Finding a crystal with a chosen Fermi velocity among crystals of space group F-43m

Consider 11 crystals of space group F-43m. Using PBE in Quantum ESPRESSO, we calculate the Fermi velocity candidate by candidate until one reaches 5.161 ×10⁵ m/s within 0.200 ×10⁵ m/s.

From earlier calculations we have the mean nearest-neighbour distance for each candidate. These values are shown below.

<table>
<tr><th>candidate</th><th>mean nearest-neighbour distance (Å)</th></tr>
<tr><td>CoNi2Pd</td><td>2.52</td></tr>
<tr><td>TiNbAlRu</td><td>2.74</td></tr>
<tr><td>AlNiCuRu</td><td>2.55</td></tr>
<tr><td>Li2CuGe</td><td>2.58</td></tr>
<tr><td>Li2HgBi</td><td>3.11</td></tr>
<tr><td>Na2CdPb</td><td>3.26</td></tr>
<tr><td>LuYMgOs</td><td>3.03</td></tr>
<tr><td>AlFeNiPt</td><td>2.59</td></tr>
<tr><td>NbNiCu2</td><td>2.58</td></tr>
<tr><td>ZrVMnOs</td><td>2.68</td></tr>
<tr><td>YMgScOs</td><td>2.98</td></tr>
</table>

The search is guided by a trend seen in earlier results for crystals of space group F-43m. In these, the ones with a larger mean nearest-neighbour distance mostly have a higher Fermi velocity as well.

1. The search opens with AlNiCuRu, whose Fermi velocity is 1.939 ×10⁵ m/s.
2. The value lies below the target, so the next candidate should have a larger mean nearest-neighbour distance. We take LuYMgOs, with 3.03 Å, and obtain 4.406 ×10⁵ m/s.
3. From a linear estimate through the last two results, the target should lie at a mean nearest-neighbour distance near 3.18 Å. Of the candidates still open, Li2HgBi at 3.11 Å is nearest. It gives 5.100 ×10⁵ m/s.

This crystal is therefore the one we were looking for.